Which of 10 crystals that contain nitrogen has a shear modulus of 96.46 GPa, within 4.00 GPa? Each candidate is calculated in turn. The calculations use PBEsol in the unnamed plane-wave code. Earlier calculations give the formation energy of each candidate. The table lists them.

```
candidate   structure  formation energy (eV/atom)
VMoN2            Pnnm                     -0.9285
Mg4Si3SnN8       P3m1                     -0.7745
HfTi2N3         P-3m1                     -1.8819
AlGa5N6          P3m1                     -0.7314
Ga5InN6            Cm                     -0.4605
Zr2AsN         P4/mmm                     -0.9661
Sc4AlN5          C2/m                     -1.8622
ZnGeN2            R3m                     -0.1186
HfV3N4         P4/mmm                     -1.2689
Sc3TiN4         Pm-3m                     -2.0268
```

Among crystals that contain nitrogen, a higher formation energy mostly goes with a lower shear modulus. Earlier results show this. The choice of candidate follows from it.

The first candidate is VMoN2. Its shear modulus comes out at 233.00 GPa. The result is above the target. So a crystal with a higher formation energy comes next: ZnGeN2, at -0.1186 eV/atom. It yields 79.39 GPa. This lies below the target. The search moves to a lower formation energy. The candidate is Ga5InN6 (-0.4605 eV/atom), and it gives 93.71 GPa. This is the crystal sought. The search is complete.